At which biaxial strain in the (111) plane does the in-plane stress of MnCo2Si (Heusler) hit -11.538 GPa, within 1.000 GPa? We find out by running LDA calculations in the unnamed plane-wave code. The choice is restricted to the settings we can actually run, which are -2, -1, +1 and +2 %.

Starting point: +1 %, which gives 5.175 GPa.

So far the result is too high. We know that more stretching needs more tensile stress, so that points to -1 % as the next setting. It gives -5.576 GPa.

A straight line through the last two runs reaches the target at about -2.1 %. The nearest available setting is -2 %, which gives -11.537 GPa.

The search ends here, since this is within the tolerance. Total: three runs.